The aim was to find, among 11 films with (010) faces that contain selenium, one whose ionisation energy is 5.437 eV to within 0.040 eV, calculating candidates one after another with PBE in SIESTA. We took structures that had already been relaxed with PBEsol. The table below lists the band gap of each candidate, as known from earlier calculations.

```
candidate         crystal structure    film  band gap (eV)
Ge4Te2SeS(010)                   Cm   4.0 Å          0.622
HgPb3Te3Se(010)                Amm2  12.1 Å          1.059
Zn2SeS(010)                      Cm   3.9 Å          3.234
LiAsSe2(010)                     Cc   5.4 Å          0.988
Zn5TeSe3S(010)                 Imm2   4.0 Å          2.436
PdPtSe4(010)                 P2_1/c  11.8 Å          0.147
Ba2Bi2Se3O2(010)               C2/m   4.2 Å          2.416
Pb2TeSe(010)                 Pmc2_1   7.5 Å          1.088
Pb6SeS5(010)                   C2/m  12.6 Å          1.002
Pb3TeSe2(010)                P2_1/m   6.6 Å          0.540
Cd5Te4Se(010)                   R3m   9.1 Å          1.630
```

In earlier results for films with (010) faces that contain selenium, the ionisation energy was mostly higher where the band gap was larger. The search uses this as a guide. The first candidate is Pb6SeS5(010), whose ionisation energy comes out as 4.306 eV. The value is below the target, and the next candidate therefore has a larger band gap. For Zn5TeSe3S(010), with 2.436 eV, the result is 5.198 eV. Too low, so a larger band gap was needed next. Zn2SeS(010), with a band gap of 3.234 eV, yields 5.837 eV. Taken together, the results so far and the rule guiding the search place the wanted crystal at a band gap between 2.436 eV and 3.234 eV, but none of the remaining untried candidates falls in that range. The closest result was that of Zn5TeSe3S(010), at 5.198 eV, so the search ends here after three runs without a match.